# A crystal with a set formation energy among crystals of space group C2/m that contain nitrogen

15 crystals of space group C2/m that contain nitrogen are candidates. Target formation energy: -0.2657 eV/atom, within 0.0400 eV/atom. Each is calculated in turn with rev-vdW-DF2 in VASP. The volume per atom of each candidate is known from earlier calculations.

| candidate | volume per atom (Å³) |
|---|---|
| FeTe2C2N2 | 18.294 |
| FeC2N2O2 | 12.134 |
| GaB3N4 | 10.041 |
| InB2N3 | 10.343 |
| B2SbN | 12.902 |
| B2AsN | 10.937 |
| InBN2 | 11.182 |
| AlP2N3 | 12.245 |
| AlPN2 | 12.413 |
| FeC2S2N2 | 16.120 |
| CoC2S2N2 | 14.740 |
| B3AsN2 | 9.886 |
| NiH12N6O4 | 8.077 |
| Mn2CN2O2 | 10.232 |
| B2SbN3 | 12.450 |

Among crystals of space group C2/m that contain nitrogen, a larger volume per atom has mostly gone with a higher formation energy in earlier results. The choice follows this.

First candidate: InB2N3, formation energy -0.4520 eV/atom. That is too low, so the next candidate has a larger volume per atom: FeC2N2O2, with 12.134 Å³. It gives -0.3725 eV/atom. Linear estimate from the last two results: volume per atom about 14.540 Å³. Closest remaining is CoC2S2N2, at 14.740 Å³, giving 0.1089 eV/atom. The last two results, joined by a straight line, reach the target at a volume per atom of approximately 12.712 Å³. The next candidate is therefore B2SbN (12.902 Å³), giving 0.0819 eV/atom. To bring the result down, AlP2N3 was tried, having a smaller volume per atom of 12.245 Å³. It gives -0.2567 eV/atom. This is the crystal sought, found after five runs.